Which of 9 crystals of four elements has a band gap of 3.209 eV, to within 0.100 eV? We calculate the band gap with TASK in GPAW, one candidate at a time. Structural relaxation was carried out earlier with PBEsol and not repeated for these calculations. As a guide, the following table lists the mean atomic mass of each candidate, which is known beforehand.

| candidate | structure | mean atomic mass (u) |
|---|---|---|
| Ba2ZrTiO6 | Fm-3m | 51.0 |
| CdHg2Te2S | Imm2 | 133.5 |
| ZrSnPb2O6 | P4/mmm | 72.0 |
| Sr2ZrTiO6 | Fm-3m | 41.0 |
| Ca2ZrTiO6 | Fm-3m | 31.5 |
| MgZn2CdSe4 | P3m1 | 72.9 |
| Zn2GaCuS4 | I-42m | 49.0 |
| SrCdAsBr | Pmm2 | 88.7 |
| ZrTiPb2O6 | Fm-3m | 64.9 |

In earlier results for crystals of four elements, candidates with a higher mean atomic mass have mostly had a smaller band gap, which points the search in a useful direction.

Our first choice is CdHg2Te2S. Its band gap is 0.481 eV.

Since this falls short, we choose a candidate with a lower mean atomic mass, namely ZrTiPb2O6 (64.9 u). Its result is 3.269 eV.

The search is therefore over: this crystal meets the requirement.